### Finding the biaxial strain in the (110) plane that gives SrF2 (fluorite) a target lattice thermal conductivity at 300 K

Which biaxial strain in the (110) plane brings the lattice thermal conductivity at 300 K of SrF2 (fluorite) to 5.8 W/(m K), within 0.2 W/(m K)? PET-OMAD-S calculations in UPET 0.3.1 give the answer. Settings are limited to -1.5, -0.75, 0, +0.75 and +1.5 %.

The first run, at 0 %, gives 7.7 W/(m K).

That is too high, and one run does not show which way to go, so a second run follows at +1.5 %: 5.8 W/(m K). That meets the target: at +1.5 %, the result is 5.8 W/(m K), after two runs.